## Density of MoB4 (Immm) and the biaxial strain in the (001) plane required for a given value

At what biaxial strain in the (001) plane does the density of MoB4 (Immm) reach 5.42 g/cm³, within 0.02 g/cm³? Calculations with PET-MAD-S 1.6 in UPET are used to answer this. The settings open to calculation are restricted to -1, 0, +1 and +2 %.

At 0 %, the starting point, the result is 5.51 g/cm³.

Given that stretching a crystal usually lowers its density, a value that is too high points towards +1 %. The run at that setting gives 5.41 g/cm³. The result meets the target within the tolerance, and the search stops here, after two runs.